### Strain along [001] under uniaxial stress needed for a chosen density in NiCu5Sn2 (Pmm2)

Which strain along [001] under uniaxial stress brings the density of NiCu5Sn2 (Pmm2) to 9.06 g/cm³ within 0.01 g/cm³? Runs with PET-OMat-S in UPET answer this. The available settings are -1.2, 0, +1.2 and +2.4 %. No other settings can be run.

We start at 0 %. The result is 9.03 g/cm³.

The current value is too low, and stretching a crystal usually lowers its density. We therefore try -1.2 % and get 9.06 g/cm³.

That matches 9.06 g/cm³ within the tolerance, and the search is done.